# A search through oxygen vacancies for a wanted value of defect formation energy

Which of 13 oxygen vacancies has a defect formation energy of 6.69 eV, within 0.10 eV? The defect formation energy is calculated with PBE in VASP, one candidate at a time.

Earlier calculations give the maximum shift of a host atom of each candidate, listed in the table below.

```
candidate  crystal structure                                                                            defect  max. shift of a host atom (Å)
GeSnO4                  Cmmm                               O vacancy (next to 2 Ge and 1 Sn), cell of 23 atoms                            0.8
SrTiO3                  Amm2                                         O vacancy (5-fold site), cell of 29 atoms                            0.3
Mg5ZnO6                 C2/m                                        O vacancy (next to 6 Mg), cell of 35 atoms                            0.0
LuYO3                    R32                                         O vacancy (site 2 of 2), cell of 29 atoms                            0.1
SiSn3O8                 Cmmm                                        O vacancy (next to 1 Si), cell of 23 atoms                            0.6
HfSnO4                 F-43m                                                       O vacancy, cell of 23 atoms                            0.4
Mg7ZnO8                 C2/m                                         O vacancy (site 1 of 4), cell of 31 atoms                            0.0
MgZn5O6                 P31m                                         O vacancy (site 2 of 3), cell of 35 atoms                            0.2
YScSi2O7                  C2                                         O vacancy (site 2 of 4), cell of 32 atoms                            0.2
KTaO3                 P4/mmm  O vacancy (site 1 of 2), −1% biaxial strain in the (001) plane, cell of 29 atoms                            0.1
Si3GeO8                 Cmmm                                         O vacancy (site 2 of 3), cell of 23 atoms                            0.7
W2SiGeO8                Pmmm                                        O vacancy (next to 2 Si), cell of 35 atoms                            0.8
KLiTi4O8               F-43m                                         O vacancy (4-fold site), cell of 27 atoms                            0.3
```

Since earlier results for oxygen vacancies show the defect formation energy mostly falling as the maximum shift of a host atom rises, we choose candidates with this in mind.

We start with the O vacancy in SiSn3O8. The calculation gives 3.57 eV.

The value falls short, which points to a crystal with a smaller maximum shift of a host atom. For the O vacancy in Mg5ZnO6 (maximum shift of a host atom 0.0 Å) the calculation yields 6.65 eV.

That matches the target of 6.69 eV, and the search is complete.